### Which of the crystals of space group P3m1 that contain carbon has the wanted density of states near the Fermi level?

Which crystal has a density of states near the Fermi level of 0.44 states/eV per atom, within 0.01 states/eV per atom? There are 9 crystals of space group P3m1 that contain carbon to choose from. We calculate the density of states near the Fermi level for one at a time, with rev-vdW-DF2 in VASP 6.6.1. Earlier calculations give the mean nearest-neighbour distance of each candidate. They are listed below.

```
candidate    mean nearest-neighbour distance (Å)
Si2GeSnC2                                  2.053
NbSi3C4                                    1.924
TiSi3SnC3                                  2.030
TiMoC                                      2.114
TaSi3C4                                    1.924
Mo3Sn2Pb2C3                                2.328
HfC                                        2.043
VSi3C4                                     1.897
TiSi2SnC2                                  2.075
```

To choose, we look at earlier results for crystals of space group P3m1 that contain carbon. There, a higher density of states near the Fermi level mostly goes with a larger mean nearest-neighbour distance.

Start with VSi3C4. Its density of states near the Fermi level is 0.29 states/eV per atom. This is too low. So we pick a crystal with a larger mean nearest-neighbour distance: TiSi2SnC2, with 2.075 Å. It gives 0.44 states/eV per atom. This crystal meets the target of 0.44 states/eV per atom. We stop after two runs.